**Finding the strain along [100] under uniaxial stress that gives MnFeGe2 (P2_1) a set mean nearest-neighbour distance**

Using PBE in the unnamed code, we searched for the strain along [100] under uniaxial stress giving a mean nearest-neighbour distance of 2.3913 Å for MnFeGe2 (P2_1), to within 0.0004 Å. Only the settings -1.6, -0.8, 0, +0.8 and +1.6 % were accessible to the calculations.

We started at -1.6 %, which gave 2.3850 Å. Because stretching a crystal usually moves its atoms apart, and the value so far was too low, we moved to 0 %. It gave 2.3891 Å. From a straight line through the last two points, the target lay at about +0.86 %. The run at +0.8 %, the nearest setting, gave 2.3912 Å. This was within the tolerance, and the search ended after three runs.